### Finding the strain along [010] under uniaxial stress that gives TiNbV2O8 (P2/m) the wanted uniaxial stress

For TiNbV2O8 (P2/m) we search for the strain along [010] under uniaxial stress that gives a uniaxial stress of −2.505 GPa within 0.500 GPa. Each run is a PBEsol calculation in VASP. Only -2, -1, +1 and +2 % are available as settings for a run.

The first run, at +2 %, gives 4.665 GPa.

Our last value was too high, and since more stretching needs more tensile stress, we know where to look next. The run at +1 % gives 2.597 GPa.

A straight line through the last two runs reaches the target at about −1.5 %. The nearest setting we can use is −1 %, and it gives −2.698 GPa.

That is close enough to −2.505 GPa to count, so the search ends after three runs.